Here is our question. At which strain along [1-100] under uniaxial stress does the minimum direct gap of MgCdSn2O6 (R3) reach 1.77 eV, within 0.01 eV? We answer it with PBEsol calculations in VASP. Keep in mind that only a few settings are available. They are -1, 0, +1 and +2 %.

First we try 0 %. We obtain 1.81 eV. This value is too high. One run does not tell us which way to go. So we make a second run at +2 %, which gives 1.72 eV. From the last two runs, a linear estimate gives about +0.9 %. The nearest available setting is +1 %. It yields 1.77 eV. This result is within the tolerance. No more runs are needed.